**Screening crystals of space group Pnma for a target band gap**

Which of 11 crystals of space group Pnma reaches a band gap of 2.5 eV, within 0.1 eV? Candidates are calculated one after another with revTPSS in VASP 6.6.1. All structures had been relaxed with PBEsol before these calculations. Mean atomic mass is already known for each candidate:

| candidate | mean atomic mass (u) |
|---|---|
| CaTiO3 | 27.2 |
| PtSi | 111.6 |
| PdSi | 67.3 |
| ZrPb | 149.2 |
| SrCaGe | 66.8 |
| SnS | 75.4 |
| CsPbBr3 | 116.0 |
| NiSi | 43.4 |
| HfPtSi | 133.9 |
| CaF2 | 26.0 |
| GaHO2 | 25.7 |

The choice is guided by earlier results for crystals of space group Pnma: where the mean atomic mass is higher, the band gap is mostly smaller. Candidate one, PdSi, yields 0.0 eV. The result is below target. Next is GaHO2, with a lower mean atomic mass of 25.7 u, giving 3.7 eV. A straight-line estimate gives a mean atomic mass of about 39.2 u. Of the remaining candidates, NiSi at 43.4 u is nearest. Result: 0.0 eV. A straight line through the last two results puts the target at a mean atomic mass of about 31.4 u. Closest among those left is CaTiO3 (27.2 u), which gives 2.5 eV. That meets the target within the tolerance. This crystal is the one sought, and the search ends here.